The question here is which of 13 crystals of space group R-3m has a volume per atom of 16.3 Å³, within 0.6 Å³. We calculate the volume per atom for one candidate at a time with PBEsol in VASP. Here are the candidates with their known mean atomic mass:

<table>
<tr><th>candidate</th><th>mean atomic mass (u)</th></tr>
<tr><td>SrCd2As2</td><td>92</td></tr>
<tr><td>Ta6Co7</td><td>115</td></tr>
<tr><td>Nb2GaC</td><td>67</td></tr>
<tr><td>Co3Sn2Se2</td><td>82</td></tr>
<tr><td>NaInSe2</td><td>74</td></tr>
<tr><td>BaSrMnWO6</td><td>56</td></tr>
<tr><td>Cu3AgO2</td><td>55</td></tr>
<tr><td>Mg5Zn2O7</td><td>26</td></tr>
<tr><td>ZnB12C2</td><td>15</td></tr>
<tr><td>CdCN2</td><td>38</td></tr>
<tr><td>Ta3WC4</td><td>97</td></tr>
<tr><td>MgNiO2</td><td>29</td></tr>
<tr><td>TiNb3Al4Ru8</td><td>78</td></tr>
</table>

Among crystals of space group R-3m, a higher mean atomic mass has mostly gone together with a larger volume per atom in earlier results, which helps guide the choice here.

1. Starting with Nb2GaC, we get 14.3 Å³.
2. That is too low. The next candidate, TiNb3Al4Ru8, has a higher mean atomic mass (78 u) and gives 14.2 Å³.
3. For TiNb3Al4Ru8, the value went the wrong way despite the rule of thumb. Clearly the mean atomic mass does not tell the whole story, but we keep going. To bring the value up, we choose a crystal with a higher mean atomic mass, namely SrCd2As2 (92 u). The result is 25.7 Å³.
4. A straight line through the last two results puts the target at a mean atomic mass of about 81 u. Of the candidates left, Co3Sn2Se2 comes nearest (82 u), and it gives 16.0 Å³.

This is close enough to the target of 16.3 Å³, so the search ends with this crystal after four runs.